**Pressure needed for a chosen density in CaMgC2O6 (R-3)**

I look for the pressure that gives CaMgC2O6 (R-3) a density of 2.99 g/cm³, within 0.02 g/cm³. Method: PBEsol, run in VASP. I have no settings other than 0, 4, 8 and 12 GPa to work with.

At 0 GPa the result is 2.88 g/cm³. The value so far is too low. Since pressure raises the density, I moved to 8 GPa, which gave 3.10 g/cm³.

From a straight line through the last two runs: about 4.0 GPa. Next run at 4 GPa, the closest I can use. Result: 3.00 g/cm³. This result is within the tolerance, so no further runs are needed.